### Identifying a crystal with a target electron affinity among films with (001) faces

Which of 14 films with (001) faces has an electron affinity of 2.915 eV, within 0.200 eV? We calculated the electron affinity with HSE06@PBE in GPAW, one candidate at a time. These calculations were performed on structures relaxed earlier with PBE. As a starting point, the table below lists the band gap of each candidate as obtained in earlier calculations.

```
candidate	crystal structure	film	band gap (eV)
ZnSnO3(001)	C2/m	18.0 Å	2.706
ZrO2(001)	–	14 Å, O at the surface	5.038
Mg2ZnO3(001)	Immm	9.1 Å	2.982
SrLiSbS3(001)	P2_1/c	12.1 Å	2.547
WPbO4(001)	I4_1/a	12.3 Å	4.705
MgS(001)	rock salt	7.8 Å	3.806
ZrGeO4(001)	I4_1/a	10.7 Å	5.553
GeSnO4(001)	P2_1/c	10.3 Å	2.685
ZnO(001)	rock salt	6.5 Å	2.290
ZnS2(001)	Pa-3	6.0 Å	2.502
Hf2S3O(001)	P2_1	6.6 Å	2.665
Zr5Se2O8(001)	–	14 Å, Se at the surface	3.009
Na3HF2(001)	C2/m	12.7 Å	4.731
ZrHfO4(001)	P2_1/c	10.8 Å	5.314
```

Among films with (001) faces, a larger band gap has mostly been found together with a smaller electron affinity in earlier results, and the selection of candidates was guided accordingly.

The calculation for Hf2S3O(001), taken first, gives 3.819 eV. Since the result is too high, MgS(001), whose band gap is larger at 3.806 eV, was calculated next, giving 2.453 eV. Since the result is too low, Mg2ZnO3(001), whose band gap is smaller at 2.982 eV, was calculated next, giving 2.813 eV. This agrees with the target of 2.915 eV within the tolerance, so this crystal is the one sought, identified after three runs.